At what biaxial strain in the (111) plane does the density of MnCo2Si (Heusler) reach 7.41 g/cm³, within 0.02 g/cm³? Calculations with PET-OMat-S in UPET answer this. Calculations can be done for -2, -1, 0, +1 and +2 % and for no other setting.

Start at 0 %. This gives 7.47 g/cm³. Current value: too high. Because stretching a crystal usually lowers its density, we move to +2 %. Result: 7.26 g/cm³. A straight line through the last two runs reaches the target near +0.6 %. The nearest available setting is +1 %, which gives 7.37 g/cm³. No setting meets the target of 7.41 g/cm³. The neighbouring settings 0 % and +1 % bracket it, but neither result is within the tolerance. The closer one is +1 %, with 7.37 g/cm³. A straight line between the two results reaches 7.41 g/cm³ at about +0.6 %.